Calculations with HSE06@PBE in GPAW tell us at which biaxial strain in the (111) plane the band gap of AlN (zinc blende) equals 4.486 eV within 0.010 eV. We use crystal structures that PBEsol relaxed beforehand. Only the settings 0, +0.75, +1.5 and +2.25 % are available for a run, and the search stays within them.

We start at 0 % and obtain 4.624 eV. The search starts at the end of the available range, but the value there is too high. As a result, every remaining candidate lies on one side, and +0.75 % comes next. It yields 4.554 eV.

A linear estimate from the last two runs puts the target near +1.48 %. We run the nearest available setting, +1.5 %, and obtain 4.485 eV. That is close enough to the target of 4.486 eV, and the search ends here.